We searched 10 crystals that contain tin for a band gap of 2.49 eV within 0.10 eV, running r2SCAN in GPAW on one candidate at a time. Before these calculations, the crystal structures were relaxed with PBEsol. The known mean atomic mass of all candidates is given below.

| candidate | mean atomic mass (u) |
|---|---|
| LaYSn6 (Fm-3m) | 117.51 |
| TiSnC2 (P-4m2) | 47.65 |
| SnP (zinc blende) | 74.84 |
| Na2SnAs2S6 (P-3) | 46.08 |
| HfSnO4 (Cmmm) | 60.20 |
| CsRbSnCl6 (F-43m) | 61.09 |
| Ge3Sn (P6_3mc) | 84.15 |
| Zr3Sn (Pm-3n) | 98.10 |
| Li2MoSnO6 (R3) | 32.45 |
| SnGeSiC (Pmm2) | 57.86 |

Earlier results for crystals that contain tin showed that those with a higher mean atomic mass mostly had a smaller band gap, and this guided the choice.

We started with Ge3Sn, which gave 0.00 eV.

To bring the value up, we picked Li2MoSnO6, with a lower mean atomic mass of 32.45 u, and obtained 2.56 eV.

It met the target of 2.49 eV, so no further crystals were examined.